One candidate at a time, the effective hole mass of 13 crystals that contain mercury is calculated with PBEsol in GPAW 26.7.0 until one comes to 0.13 mₑ within 0.03 mₑ. Earlier calculations supply the band gap for the candidates, tabulated here.

```
candidate,band gap (eV)
Zn2HgTe3 (P3m1),0.28
Mg5HgSe2S4 (P3m1),1.27
Mg4Zn2CdHgS8 (Cm),1.59
Mg2Hg2OF6 (Pmmn),2.00
Cd5HgS6 (P3m1),0.64
HgPbS2 (P3m1),0.68
MgZn2HgS4 (P3m1),0.99
In2HgS4 (I-4),1.07
Zn2Hg3Pb3Se8 (Cmm2),0.30
BaHg2Si2Se7 (Pc),1.03
MgZn3Hg2Se6 (Cm),0.53
Cd7HgSe8 (Cm),0.32
MgHgS2 (P3m1),0.80
```

Earlier results suggest that, within crystals that contain mercury, the effective hole mass is mostly larger where the band gap is larger. This informs the next choice. The search starts with Mg5HgSe2S4, which gives 0.46 mₑ. Above target. Next is In2HgS4, whose band gap is smaller, at 1.07 eV. It returns 0.32 mₑ. The straight line through the two latest results meets the target at a band gap near 0.80 eV. The next candidate, MgHgS2 (0.80 eV), returns 0.32 mₑ. Too high, so the search moves to a smaller band gap and takes HgPbS2, with 0.68 eV. The result is 0.64 mₑ. Contrary to the rule of thumb, the result for HgPbS2 moves away from the target, so the band gap is only a rough guide. The search continues. As the value is above the target, Cd7HgSe8 is chosen next for its smaller band gap of 0.32 eV. It yields 0.12 mₑ. The result is close enough to the target, and the search among crystals stops here.